## Tuning the minimum direct gap of PtSeS (P-3m1) by number of layers

This brief looks for the number of layers at which PtSeS (P-3m1) has a minimum direct gap of 1.05 eV, to within 0.04 eV. The calculations use r2SCAN+D3(BJ) and are run with VASP. For reference, the available settings are 1, 2, 3 and 4 layers, and no others.

The first run, at 3 layers, gives 1.18 eV.

That lies too high. To see how the value responds, a second run follows at 4 layers, giving 1.05 eV.

The value is now close enough to 1.05 eV, and the search ends after two runs.